We look for a band gap of 2.98 eV, within 0.08 eV, among 9 crystals of space group P-4m2, calculating one candidate at a time with B3LYP in VASP 6.6.1. Before these calculations, the structures had been relaxed with a different method, PBEsol.

This table lists the known mean atomic mass of each candidate.

```
candidate,mean atomic mass (u)
Ga2SbAs,84.0
CdZnS2,60.5
Cd2SeS,84.0
Al2SbAs,62.7
GeSnO4,42.6
ZnCdTe2,108.2
GaIn3N4,58.8
In2SbAs,106.6
In3AgSb2Te2,118.9
```

We can use a trend from earlier results: in crystals of space group P-4m2, a higher mean atomic mass usually comes with a smaller band gap.

First comes Cd2SeS: 2.14 eV. This lies below the target. A crystal with a lower mean atomic mass comes next, namely CdZnS2 (60.5 u), and the result is 3.02 eV. So this is the crystal we wanted, found after two runs.